This section identifies which of 14 crystals of three elements has a band gap of 3.37 eV, within 0.20 eV. The band gap is calculated for one candidate at a time with LDA in SIESTA. A relaxation with r2SCAN preceded these calculations and supplied the crystal structures.

The mean atomic mass of each candidate is already known and is listed below.

| candidate | mean atomic mass (u) |
|---|---|
| Ta2Zn4O9 (P-3c1) | 51.2 |
| NiCu2Sn (Heusler) | 76.1 |
| TlAgS (Pnma) | 114.8 |
| In5Au6Bi (R32) | 163.7 |
| W3MoSi8 (P2/m) | 72.7 |
| K3ScCl6 (Fm-3m) | 37.5 |
| CsAg3S2 (C2/m) | 86.8 |
| Ta2CN (P3m1) | 97.0 |
| Si3Ge3N8 (P-6) | 29.6 |
| Y2Ge2O7 (C2/m) | 39.6 |
| NbVC2 (R-3m) | 42.0 |
| Ta2SiGe3 (C2) | 101.3 |
| AlHO2 (Pmn2_1) | 15.0 |
| CaZrO3 (cubic perovskite) | 35.9 |

Earlier results for crystals of three elements show that those with a higher mean atomic mass mostly have a smaller band gap. This trend guides the choice of candidates.

Calculated first, Ta2SiGe3 has a band gap of 0.00 eV. Since the result is too low, CaZrO3 is chosen next for its lower mean atomic mass (35.9 u). Its calculation yields 3.14 eV. A linear estimate from the last two results puts the target near a mean atomic mass of 31.1 u. The nearest remaining candidate is Si3Ge3N8, at 29.6 u, which yields 3.31 eV. This crystal thus meets the target of 3.37 eV within the tolerance and ends the search after three runs.